We want the share of Cd replaced by Zn at which CdO (rock salt) has a mean nearest-neighbour distance of 2.35 Å. A tolerance of 0.01 Å is allowed. The runs use PBEsol in VASP 6.6.1. The setting is limited to a fixed set. It can take 0, 25, 50, 75 and 100 %, and nothing in between.

The search begins at 50 %, where the value is 2.26 Å. This is too low. One run does not show which way to go. So a second run is made at 25 %. It gives 2.31 Å. From the last two runs, a linear estimate gives about 5 %. The closest setting we can use is 0 %. This gives 2.35 Å. This meets the target of 2.35 Å. The search took three runs.